# Target band gap among crystals that contain oxygen

The aim is to find which of 15 crystals that contain oxygen has a band gap of 3.4 eV, within 0.1 eV. The band gap is calculated with PBE in GPAW, one candidate at a time. The crystal structures were relaxed beforehand with LDA.

The mean atomic mass of each candidate is already known:

```
candidate           mean atomic mass (u)
SiGeO4 (Cmmm)                      27.45
SrNbSO2 (P4/mmm)                   48.92
Si2GeO6 (C222)                     24.98
In2Cd3SnO8 (Cm)                    58.11
Sr2ZrPbO6 (P4/mmm)                 56.97
TiO2 (I4_1/amd)                    26.62
TaPb2BiO6 (Fm-3m)                  90.03
Lu2GaBiO6 (P-6m2)                  72.46
Li2TeO3 (Cc)                       31.58
MgZn3O4 (P3m1)                     35.56
SrAu2SnO4 (P-3m1)                  83.03
SrNbTeO2 (P4/mmm)                  68.02
GaCuO2 (P6_3/mmc)                  41.32
Ba2ZrTiO6 (Fm-3m)                  50.97
Cs4WSeO6 (P3)                      74.20
```

Among crystals that contain oxygen, a higher mean atomic mass has mostly gone with a smaller band gap in earlier results. The search uses this as a guide. The search begins with Li2TeO3, at 2.7 eV. To raise the result, Si2GeO6 is chosen for its lower mean atomic mass of 24.98 u. It gives 4.8 eV. Linear estimation from the last two results suggests a mean atomic mass near 29.38 u. Among the remaining crystals, SiGeO4 with 27.45 u is closest and gives 3.4 eV. The result is within tolerance, and the search ends with this crystal after three runs.